### Screening crystals that contain oxygen for a crystal with a given band gap

Suppose we need a crystal with a band gap of 2.74 eV, within 0.20 eV, from a set of 13 crystals that contain oxygen. Calculations with PBEsol+D3(BJ) in GPAW are done for one candidate after another. The crystal structures had been relaxed beforehand with PBE. The following table gives the known mean atomic mass for every candidate.

\begin{tabular}{lrr}
\hline
candidate & structure & mean atomic mass (u) \\
\hline
AlGaO3 & R3 & 28.9 \\
CaZnCd2O4 & Pm & 49.3 \\
In3Cu5O4 & C2/m & 60.5 \\
GaInO3 & C2/m & 46.5 \\
Na2AlGaSi4O12 & C2 & 22.4 \\
Na2ZnO2 & Ibam & 28.7 \\
SiO2 & Fd-3m & 20.0 \\
KBe2BCl2O3 & R32 & 20.8 \\
ZnCuPb2O6 & R3 & 63.9 \\
NaGaSi2O6 & C2/c & 24.5 \\
MgZnSiGeO6 & R3 & 28.6 \\
Ba3Mg2HgB3O9F3 & R3 & 42.6 \\
Zn3CdO4 & P-43m & 46.6 \\
\hline
\end{tabular}

Earlier results help here. Among crystals that contain oxygen, those whose mean atomic mass is higher mostly have a band gap that is smaller, and this guides the choice.

The first candidate is ZnCuPb2O6, and its band gap comes out as 0.00 eV. The value lies below the target, so the next candidate should have a lower mean atomic mass. We choose Ba3Mg2HgB3O9F3 (42.6 u) and obtain 2.71 eV. This is the crystal we wanted, and the search ended after two runs.